**Choosing the biaxial strain in the (001) plane at which AlGaIn2O6 (Cm) attains a required strain normal to the plane**

This section looks for the biaxial strain in the (001) plane at which the strain normal to the plane of AlGaIn2O6 (Cm) comes to −0.526 % (to within 0.060 %). The calculations use PBEsol in VASP. Calculations can be run only at the following settings: -1.6, -0.8, +0.8 and +1.6 %.

We begin at +0.8 %, which gives −0.305 %. The value so far is too high. Since a crystal that is stretched in a plane usually gets thinner across it, the next setting to try is +1.6 %, which gives −0.515 %. That is close enough to the target to count, and the search ends here.